# Tuning the band gap of Zr4HfO10 (R-3m) by means of the pressure

At what pressure does the band gap of Zr4HfO10 (R-3m) reach 3.40 eV, to within 0.01 eV? This is answered with a series of PBEsol calculations in VASP 6.6.1. Only the settings 0, 4, 8 and 12 GPa are available for runs in this workflow.

The first run, at 0 GPa, gives 3.36 eV.

With the first run at the limit of the range giving too low a value, the remaining settings all lie on one side of it. Of these, 8 GPa is taken next. The result is 3.43 eV.

A straight line through the last two runs reaches the target at about 4.6 GPa. The nearest available setting is 4 GPa, which gives 3.40 eV.

As this falls within the tolerance, the search is complete after three runs.

The following table records each of the runs in turn, from first to last.

```
pressure (GPa)  band gap (eV)
0                        3.36
8                        3.43
4                        3.40
```